## Search among crystals that contain niobium for a specified effective hole mass

The aim is to identify which of 11 crystals that contain niobium has an effective hole mass of 1.541 mₑ, within 0.050 mₑ. The effective hole mass is calculated for one candidate at a time with PBEsol in VASP. The following values of band gap were taken from earlier calculations on the candidates.

| candidate | band gap (eV) |
|---|---|
| Nb3VFe4Sb4 (P-43m) | 0.31 |
| YNbO4 (P-1) | 3.24 |
| Nb2Fe2SbAs (P-4m2) | 0.44 |
| K6NbPSe8 (R3) | 1.85 |
| TaNbH2O6 (R-3) | 2.09 |
| K6TaNbSe8 (R3) | 1.82 |
| TaNbAs2O8 (Pm) | 1.84 |
| KLiTaNbS6 (R3) | 0.55 |
| BaSr2Zr2Nb2O12 (R3m) | 2.17 |
| K3LiNb4O12 (R3m) | 2.26 |
| Nb2ZnCdSe7 (C2) | 0.33 |

Earlier results for crystals that contain niobium show that those with a larger band gap mostly have a larger effective hole mass. This is used to guide the choice of candidates.

Nb3VFe4Sb4 was calculated first and yielded 0.953 mₑ. To bring the value up, the next pick had a larger band gap. It was K6TaNbSe8, whose band gap was 1.82 eV, and the result was 1.088 mₑ. As the last result is too low, K3LiNb4O12, with a larger band gap (2.26 eV), was calculated next and gave 1.542 mₑ. The result lies within the tolerance, and the crystal is taken as the one that was looked for.